Which of these 8 crystals that contain scandium has a formation energy of -1.07 eV/atom, within 0.04 eV/atom? I calculate the formation energy one candidate at a time, with WC in GPAW.

Earlier calculations give the mean nearest-neighbour distance of each candidate:

```
candidate          mean nearest-neighbour distance (Å)
Sc3C2Br (P-3m1)                                   2.36
ScAgS2 (P3m1)                                     2.48
ScAlAs2 (P4/mmm)                                  2.66
ScAlN2 (R-3m)                                     2.11
LuScO3 (P3m1)                                     2.14
Sc3C2F (P-3m1)                                    2.26
Sc3C2I (P-3m1)                                    2.41
LiSc2Co (Heusler)                                 2.75
```

Among crystals that contain scandium, a larger mean nearest-neighbour distance has mostly gone with a higher formation energy in earlier results. This guides my choice.

Starting with Sc3C2I: -0.81 eV/atom. That is above the target. Next is Sc3C2Br, with a smaller mean nearest-neighbour distance of 2.36 Å. Result: -0.99 eV/atom. The result is above the target, so the next pick has a smaller mean nearest-neighbour distance. That is LuScO3, with 2.14 Å, and it gives -3.52 eV/atom. That is below the target. Next is Sc3C2F, with a larger mean nearest-neighbour distance of 2.26 Å. Result: -1.38 eV/atom. I made four runs in total and found nothing. Judging by those results and the search rule, the wanted mean nearest-neighbour distance lies between 2.26 Å and 2.36 Å. I have no untried candidate there. The closest I got was -0.99 eV/atom, for Sc3C2Br.